The target is a mean nearest-neighbour distance of 1.9147 Å for MgGeN2 (Pna2_1), with a tolerance of 0.0010 Å. The setting varied is biaxial strain in the (001) plane, and each point is calculated with PBE+D3(BJ) in SIESTA 5.4.2. The accessible settings are limited to -3, -2, -1 and 0 %.

We start at 0 % and obtain 1.9317 Å.

Because stretching a crystal usually moves its atoms apart, a value that is too high points to −1 % as the next setting. That run gives 1.9227 Å.

A linear estimate from the last two points gives about −1.9 %. The closest setting available, −2 %, gives 1.9144 Å.

With the result this close to 1.9147 Å, within the tolerance, no further runs are needed. The search took three runs.